Matching a target net spin moment per atom among crystals that contain selenium

Here we search 10 crystals that contain selenium for a net spin moment per atom of 0.782 μB, to within 0.050 μB. Each candidate is calculated in turn with WC, using SIESTA.

From previous calculations, the volume per atom of every candidate is known. The table lists them.

| candidate | volume per atom (Å³) |
|---|---|
| Cr2CuSe4 (spinel) | 19.7 |
| Mn2Zn2Te3Se (P3m1) | 22.2 |
| Mn2Cd2Te3Se (P3m1) | 24.5 |
| V2CuSe4 (spinel) | 20.0 |
| Mg2Mn2Te3Se (P3m1) | 23.9 |
| VSe (Cmcm) | 17.3 |
| MnHgSeS (P3m1) | 25.5 |
| MnSe (NiAs type) | 18.6 |
| Li2CrSe2 (P-4m2) | 21.0 |
| NbVSe5 (Cm) | 27.8 |

Earlier results for crystals that contain selenium show that those with a larger volume per atom mostly have a larger net spin moment per atom, which helps guide the choice.

The search opens with Mg2Mn2Te3Se, and the result is 1.242 μB. Too high, so the next pick has a smaller volume per atom. That is Li2CrSe2, at 21.0 Å³, and it comes out at 0.800 μB. That matches 0.782 μB closely enough, so this crystal is the one.